**Setting the density of WMo3Te8 (Imm2) through the choice of biaxial strain in the (010) plane**

At which biaxial strain in the (010) plane does the density of WMo3Te8 (Imm2) come to 7.943 g/cm³, within 0.010 g/cm³? This is determined with rVV10 in the unnamed code. Runs exist for -2.4, -1.6, -0.8 and 0 % and for no other setting.

The first run, at -0.8 %, gives 7.854 g/cm³. Because stretching a crystal usually lowers its density, a value that is too low calls for -2.4 %. This gives 8.040 g/cm³.

From a straight line through the last two results, the target lies at about -1.57 %. We run at -1.6 %, the nearest setting available, and obtain 7.945 g/cm³. This is within tolerance of the target, and the search ends.